## Picking a crystal by its mean nearest-neighbour distance from crystals of two elements

Which of 11 crystals of two elements has a mean nearest-neighbour distance of 2.8539 Å, within 0.0400 Å? The mean nearest-neighbour distance is calculated with HSE06 in the unnamed code, one candidate at a time. The mean atomic mass of each candidate is already known:

```
candidate    structure  mean atomic mass (u)
BN            wurtzite                  12.4
NbTe         NiAs type                 110.3
V7Mn            I4/mmm                  51.4
InTe            I4/mmm                 121.2
Nb4Al3          P6/mmm                  64.7
MnFe7            Fm-3m                  55.7
SrO2            I4/mmm                  39.9
ZnN        zinc blende                  39.7
Al5Rh           I4/mcm                  39.6
BaSn2        CdI2 type                 124.9
Zr3C2            P-3m1                  59.5
```

In earlier results for crystals of two elements, mean atomic masses and mean nearest-neighbour distances mostly rise together: a higher mean atomic mass, a larger mean nearest-neighbour distance. The selection follows this trend.

First run: Zr3C2, giving 2.2733 Å. Too low, so next comes a crystal with a higher mean atomic mass: NbTe, at 110.3 u. It gives 2.7913 Å. A straight line through the last two results gives a target mean atomic mass of about 116.4 u. InTe, at 121.2 u, is the closest one left and yields 2.8553 Å. It meets the target 2.8539 Å, and the search ends with this crystal.